This section searches for the share of Se replaced by S that brings the lattice parameter b of GeSe (Pnma) to 3.705 Å, within 0.010 Å. All runs use rev-vdW-DF2 in VASP 6.6.1. Only the settings 0, 25, 50, 75 and 100 % are open to us for calculations.

We begin with a run at 0 %, which gives 3.891 Å.

I start at one end of the range, and the result is too high. This leaves settings on one side only. With 50 %, the value becomes 3.786 Å.

We fit a straight line to the last two runs and find the target at roughly 89 %. Running at 100 %, the nearest available setting, gives 3.685 Å.

Since the results at 50 % and 100 % bracket the target, we choose 75 %, which lies between them, and obtain 3.737 Å.

The target of 3.705 Å lies between the results for 75 % and 100 %, two neighbouring settings, but neither result falls within the tolerance. The closest is 100 %, with 3.685 Å. A straight line between the two results reaches the target at about 90 %.